# Finding the right biaxial strain in the (001) plane for the volume per atom of Si5GeSnC5 (Pm)

In this part we want to find the biaxial strain in the (001) plane at which the volume per atom of Si5GeSnC5 (Pm) reaches 12.336 Å³, within 0.040 Å³. To answer this we ran calculations with PET-MAD-S 1.6 in UPET 0.3.1. The runs were limited to -2, -1, 0, +1 and +2 %, so no other settings were available to us.

At 0 %, the result is 12.525 Å³. So far the value is too high. We know that stretching a crystal usually gives it more volume, so the next step was −2 %, which gave 12.137 Å³.

The linear estimate from the last two runs is about −1.0 %. We used −1 %, the nearest available setting, which gives 12.328 Å³. We stopped here, since this result is within the tolerance. In total the search took three runs.

The table that follows gives each of these runs in the order they were performed.

| strain (%) | volume per atom (Å³) |
|---|---|
| 0 | 12.525 |
| −2 | 12.137 |
| −1 | 12.328 |